The task is to find the biaxial strain in the (0001) plane at which Al3Cu2 (P-3m1) has a phonon-limited resistivity at 300 K of 6.84 μΩ cm, to within 0.10 μΩ cm. Calculations with PBEsol, run in the unnamed plane-wave code, are used for this. Calculations are available only at the following settings: -2, -1, 0, +1 and +2 %.

A first calculation at 0 % gives 7.39 μΩ cm. This is too high. One run does not show which direction to take, so a second run is made at +2 %, giving 10.04 μΩ cm. That step increased the distance to the target. A run on the opposite side, at -1 %, gives 6.81 μΩ cm. Since this value is within the tolerance, no further run is needed. In total, the search took three runs. By interpolation, 6.84 μΩ cm itself corresponds to about -0.95 %.

For reference, the runs described so far are listed below in chronological order.

```
strain (%)	resistivity from phonons at 300 K (μΩ cm)
0	7.39
2	10.04
-1	6.81
```